The aim was to find which of 14 crystals of space group P-43m had an estimated Vickers hardness of 38 GPa, within 1 GPa. The estimated Vickers hardness was calculated for one candidate at a time with LDA in CP2K 2026.2. Values of the volume per atom were available from earlier calculations for all candidates. They are collected in the table below.

```
candidate  volume per atom (Å³)
GaAl3As4                 22.296
B4As3N                   11.086
SiGe7                    21.514
B4P3N                     9.826
SnC7                      7.710
Al4P3N                   16.967
Ga4P3N                   17.308
SiC7                      6.655
Ga4SbAs3                 23.582
Ge3Sn5                   28.675
Si7Sn                    20.988
Al3GaSb4                 28.235
B4Sb3As                  16.357
Si5Ge3                   20.327
```

In earlier results for crystals of space group P-43m, those with a larger volume per atom mostly had a lower estimated Vickers hardness, and this trend guided the search. The first calculation, for Ga4SbAs3, gave an estimated Vickers hardness of 6 GPa. Being too low, this pointed to a crystal with a smaller volume per atom. The choice was B4P3N, with 9.826 Å³, and it gave 29 GPa. The value fell short of the target, so the search moved to a smaller volume per atom, taking SiC7 (6.655 Å³). It gave 55 GPa. A straight line through the last two results put the target at a volume per atom of about 8.728 Å³. Of the crystals left, SnC7 came nearest (7.710 Å³), and it gave 38 GPa. This was the crystal that had been looked for, and the search ended after four runs.